### Matching a desired longitudinal speed of sound within a set of crystals that contain silicon

The question here is which of 13 crystals that contain silicon has a longitudinal speed of sound of 5.52 km/s, within 0.09 km/s. The longitudinal speed of sound is calculated with MACE-MPA-0 in MACE, one candidate at a time.

For each candidate the mean nearest-neighbour distance is already known from earlier calculations. These values are collected below.

| candidate | structure | mean nearest-neighbour distance (Å) |
|---|---|---|
| YMn6Si2Ge2Sn2 | P6/mmm | 2.596 |
| ZrVSiC | P4/mmm | 2.350 |
| TiSi5N8 | R-3m | 1.837 |
| HfSi2Ge4SnO16 | C2/m | 1.882 |
| ZnSiN2 | P3m1 | 1.795 |
| Ni6PdIrSi8 | Pm | 2.308 |
| Mg2HfSiO6 | Cc | 1.847 |
| NiRuSi4 | R-3m | 2.380 |
| Na2AlGaSi4O12 | C2 | 1.737 |
| Ni3RuSi8 | Cmmm | 2.369 |
| V12Ga3Si | Fm-3 | 2.383 |
| ZrHfSiSnO8 | I-4m2 | 1.859 |
| Si5Ge3 | P-43m | 2.391 |

Earlier results for crystals that contain silicon show that those with a larger mean nearest-neighbour distance mostly have a lower longitudinal speed of sound. This guides the choice of the next candidate.

The first candidate is TiSi5N8, and its longitudinal speed of sound comes out as 12.06 km/s. Since the result is too high, we move to Si5Ge3, whose mean nearest-neighbour distance of 2.391 Å is larger. Its result is 6.26 km/s. The result is too high. Following the rule of thumb, we pick YMn6Si2Ge2Sn2, which has a larger mean nearest-neighbour distance of 2.596 Å, and obtain 5.56 km/s. It matches the target of 5.52 km/s, and the search stops with this crystal.